Volume per atom of AlGaInSb3 (P3m1) as a function of strain along [1-100] under uniaxial stress

This search looks for the strain along [1-100] under uniaxial stress at which the volume per atom of AlGaInSb3 (P3m1) comes to 31.231 Å³, to within 0.020 Å³. r2SCAN calculations, run in the unnamed plane-wave code. Only 0, +0.75, +1.5 and +2.25 % are open for calculation.

The first calculation, at 0 %, returns 31.109 Å³.
As stretching a crystal usually gives it more volume, a value that is too low calls for a step toward +1.5 %. That run gives 31.353 Å³.
Straight-line estimate: +0.75 %. Next run at +0.75 %, the nearest available, returns 31.230 Å³.
Close enough to the target of 31.231 Å³. Search finished.